**Finding a target electronic permittivity among crystals that contain potassium**

Among 9 crystals that contain potassium, the question is which has an electronic permittivity of 3.97, within 0.06. To answer it, candidates are calculated in turn with r2SCAN in the unnamed code. The table below lists the band gap of each candidate, taken from earlier calculations.

| candidate | structure | band gap (eV) |
|---|---|---|
| KNaNb2O6 | R3m | 2.8 |
| K2MgH4 | I4/mmm | 4.0 |
| KNbO3 | R-3 | 4.4 |
| KAg2Cl3 | Immm | 2.2 |
| K3SbS4 | I-43m | 2.7 |
| KTaO3 | R-3 | 5.1 |
| K2Na3Cl5 | I4/mmm | 5.6 |
| K2Na2GeSe4 | Fddd | 2.0 |
| K3I2Cl | P-3m1 | 4.5 |

To choose among the candidates, we use what earlier results for crystals that contain potassium show: a larger band gap mostly comes with a lower electronic permittivity.

1. For K3I2Cl, the first candidate, the calculated electronic permittivity is 2.61.
2. Because this is too low, we try KAg2Cl3, which has a smaller band gap (2.2 eV), and obtain 3.52.
3. The result falls short, and the next choice is K2Na2GeSe4, whose band gap of 2.0 eV is smaller. It yields 4.00.

This is close enough to 3.97, so this crystal is the answer to the search.